We want the strain along [001] under uniaxial stress at which the band gap of Si2N2O (Cmc2_1) comes to 5.10 eV, give or take 0.01 eV. Calculations with PBEsol+D3 in GPAW should tell us. The settings available for runs are -1, 0, +1 and +2 %, and only those.

At 0 %, the first result is 5.04 eV. This falls short of the target, but from one run the direction is unclear. A run at +2 % gives 4.88 eV.

The straight line through the two most recent runs hits the target around -0.7 %. At -1 %, the nearest available setting, we get 5.10 eV. That result is within the tolerance, which wraps up the search after three runs.

The runs described above are gathered in the following table, listed in the order they were run.

<table>
<tr><th>strain (%)</th><th>band gap (eV)</th></tr>
<tr><td>0</td><td>5.04</td></tr>
<tr><td>2</td><td>4.88</td></tr>
<tr><td>-1</td><td>5.10</td></tr>
</table>